A crystal with a minimum direct gap of 1.884 eV, within 0.050 eV, was searched for among 8 crystals that contain mercury. To this end, the minimum direct gap was computed with VASP, using B3LYP, for one candidate at a time. The crystal structures had been relaxed beforehand with LDA.

The table below summarizes the mean atomic mass of the candidates, which was known prior to the search.

| candidate | structure | mean atomic mass (u) |
|---|---|---|
| ZnHgS2 | R3m | 83 |
| Mg2CdHg2S5 | I-4m2 | 72 |
| Mg3Cd4HgSe8 | Pm | 85 |
| ZnHgSe2 | R3m | 106 |
| Cd2Hg2Te2SeS | Pmm2 | 124 |
| Mg2CdHg2Se5 | I-4m2 | 96 |
| HgCdSe2 | P-4m2 | 118 |
| Mg2CdHg2Te5 | I-4m2 | 120 |

For crystals that contain mercury, earlier results indicate that the minimum direct gap is mostly smaller when the mean atomic mass is higher. This relation was applied in selecting the candidates.

The calculation for ZnHgSe2, chosen as the first candidate, yielded 1.142 eV. The value being below the target, the next candidate was ZnHgS2, which has a lower mean atomic mass (83 u). It gave 1.856 eV. This crystal is therefore the one that was sought, and the search was ended.